Target: a maximum zone-centre phonon frequency without LO shift of 443.2 cm⁻¹, within 20.0 cm⁻¹. Candidates: 10 crystals of three elements. Each is calculated in turn with MACE-MPA-0 in MACE 0.3.16. Known mean atomic mass for each candidate:

```
candidate  structure  mean atomic mass (u)
Cd5HgTe6        P3m1                127.35
In2Ni3Sn      P6/mmm                 87.40
Ti4Al6Co7      Im-3m                 45.05
Ti3Al8Mo        Imm2                 37.95
Fe5Rh4Ir        P4/m                 88.31
ZnCuO2         P-4m2                 40.23
EuCO3            R3m                 42.39
Zr2HfN3       I4/mmm                 67.16
RhIrO4          Cmmm                 59.85
Ti3CN2          Immm                 30.60
```

For crystals of three elements, earlier results indicate that the maximum zone-centre phonon frequency without LO shift is mostly lower where the mean atomic mass is higher. The search uses this to decide which candidate to try.

Cd5HgTe6 is calculated first. It gives 145.4 cm⁻¹.

That is too low. So the next candidate has a lower mean atomic mass: Fe5Rh4Ir, with 88.31 u. It gives 240.4 cm⁻¹.

This is too low. The next candidate is Zr2HfN3, whose mean atomic mass is lower, at 67.16 u. It gives 452.9 cm⁻¹.

This is the one that was looked for, with the target of 443.2 cm⁻¹ met.